# Effective electron mass as a selection criterion for crystals that contain gallium

Problem: from 9 crystals that contain gallium, find a crystal with an effective electron mass of 0.39 mₑ (tolerance 0.01 mₑ). The effective electron mass is computed with PBEsol in ABINIT 10.8.3 for one candidate at a time.

Earlier calculations give the following values of minimum direct gap for the candidates.

```
candidate,structure,minimum direct gap (eV)
Ga5InN6,Cm,1.2
LuGa2InO6,R3,2.5
ScGaO3,C2/m,3.5
Sc2GaN3,I4/mmm,0.4
Ga3As2P,Pmm2,0.8
GaAlN2,Pmc2_1,3.0
Al2GaIn3N6,P3m1,0.6
AlGa2Sb2P,I-4m2,0.5
AlGa2P2N,I-4m2,0.6
```

The choice is guided by a trend seen in earlier results for crystals that contain gallium: where the minimum direct gap is larger, the effective electron mass is mostly larger.

The search begins with Al2GaIn3N6, and the result is 0.11 mₑ. The last value is too low. Choosing a larger minimum direct gap leads to ScGaO3, with a minimum direct gap of 3.5 eV, which gives 0.44 mₑ. A straight line through the last two results puts the target at a minimum direct gap of about 3.1 eV. Of the remaining candidates, GaAlN2 comes nearest (3.0 eV) and gives 0.25 mₑ. Taken together, the results so far and the rule that guided the search place the wanted crystal at a minimum direct gap between 3.0 eV and 3.5 eV. None of the untried candidates falls in that range, so the search ends without a match. The closest result was that of ScGaO3, at 0.44 mₑ.